The question here is at which pressure the density of CaLiAlAg (F-43m) reaches 4.10 g/cm³, within 0.03 g/cm³, and we answer it with PBEsol calculations in VASP. Now, runs can be done at 0, 2.5, 5, 7.5 and 10 GPa, but not at any other setting.

The first run is at 0 GPa, and it comes out at 3.92 g/cm³. What we have so far is too low. Physics helps here: pressure raises the density. Following that, the next setting is 5 GPa, and it gives 4.28 g/cm³.

Drawing a straight line through the last two points puts the target near 2.5 GPa, so we go to 2.5 GPa, the closest available setting, and get 4.11 g/cm³. That is within the tolerance of the target, so the search stops here.